What share of Ti replaced by Ge puts the electronic permittivity of TiO2 (P6_222) at 2.960? Within 0.040 is good enough. We try settings one by one with PBEsol in VASP. The choices are 0, 33.3, 66.7 and 100 %. Those are the only settings we can run.

Start with 0 %. It comes out at 3.663. Too high at the extreme setting. So we can drop that end and look only the other way. 66.7 % is next. The result is 2.958. That is within the tolerance. We stop here. Interpolated between the runs, the setting for exactly 2.960 is about 66.5 %.